Task: find the pressure at which LaYO3 (P3m1) has a volume per atom of 14.65 Å³ ± 0.03 Å³, using PBEsol in Quantum ESPRESSO. Runs can be done only at 0, 1.5, 3 and 6 GPa.

Starting point: 6 GPa, giving 14.04 Å³.
The current result is too low. Because pressure lowers the volume per atom, the step goes to 1.5 GPa. It gives 14.50 Å³.
From a straight line through the last two points, the target lies at about 0.0 GPa. At 0 GPa, the nearest available setting, the run gives 14.66 Å³.
The result is close enough to 14.65 Å³, and the search ends here.